The task is to identify, among 10 crystals that contain chlorine, a crystal whose volume per atom equals 24.99 Å³ within 0.80 Å³. Calculations are performed with LDA in VASP for one candidate at a time.

Already available for every candidate is the mean atomic mass, listed in the following table.

```json
[
  {"candidate": "BaCaCl2F2", "structure": "P4mm", "mean atomic mass (u)": 48},
  {"candidate": "CaClF", "structure": "half-Heusler", "mean atomic mass (u)": 32},
  {"candidate": "Li3ClO", "structure": "Pm-3m", "mean atomic mass (u)": 14},
  {"candidate": "LaCl3", "structure": "P6_3/m", "mean atomic mass (u)": 61},
  {"candidate": "CaMoTe2Cl", "structure": "I-4m2", "mean atomic mass (u)": 85},
  {"candidate": "K2BrCl", "structure": "R-3m", "mean atomic mass (u)": 48},
  {"candidate": "Cs2Pb2Br3Cl3", "structure": "Cm", "mean atomic mass (u)": 103},
  {"candidate": "Zn6P3Br2Cl", "structure": "P31m", "mean atomic mass (u)": 57},
  {"candidate": "K5TeCl3", "structure": "P-62m", "mean atomic mass (u)": 48},
  {"candidate": "NaLi5Cl6", "structure": "C2/m", "mean atomic mass (u)": 23}
]
```

Earlier results for crystals that contain chlorine show that those with a higher mean atomic mass mostly also have a larger volume per atom, and this guides the choice of the next candidate.

As the first candidate we take BaCaCl2F2. Its volume per atom comes out at 18.72 Å³. Since the result lies below the target, we turn to a crystal with a higher mean atomic mass, namely Zn6P3Br2Cl at 57 u. It gives 21.83 Å³. By a straight line through the last two results, the target lies near a mean atomic mass of 66 u. LaCl3 comes closest among the rest (61 u) and gives 24.78 Å³. With this value inside the tolerance, the crystal sought has been found, and the search ends after three runs.